Stillinger-Weber calculations in LAMMPS 22 Jul 2025 are used to find the biaxial strain in the (0001) plane at which ZnS (P6_3mc) has a density of 4.12 g/cm³, to within 0.01 g/cm³. Only the settings -1.6, -0.8, 0, +0.8 and +1.6 % are open for runs.

At 0 % the calculation gives 4.10 g/cm³. The value so far is too low. Since stretching a crystal usually lowers its density, the next setting is -1.6 %, which gives 4.15 g/cm³. Drawing a straight line through the last two results gives about -0.64 %. -0.8 % is the nearest setting and yields 4.12 g/cm³. That is near enough to 4.12 g/cm³, so the search ends after three runs.